## Adjusting the band gap of MgZn2O3 (Imm2) by thickness of a film with (010) faces

This section follows a search for the thickness of a film with (010) faces at which the band gap of MgZn2O3 (Imm2) equals 3.26 eV within 0.02 eV, using HSE06@PBE in GPAW 26.7.0. The atomic positions and cell shapes had already been relaxed with PBEsol before the present calculations. Runs exist for 4.8, 9.7, 14.5 and 19.4 Å and for no other settings, so the question has to be answered on this grid.

Our first run is at 14.5 Å. It gives 3.35 eV. We are above the target, and with only one run the way forward is not clear. At 9.7 Å the value is 3.49 eV. The direction was wrong, and we switch to 19.4 Å, on the other side. There the value is 3.27 eV. Since this lies within the tolerance, no further runs are needed. In total the search took three runs.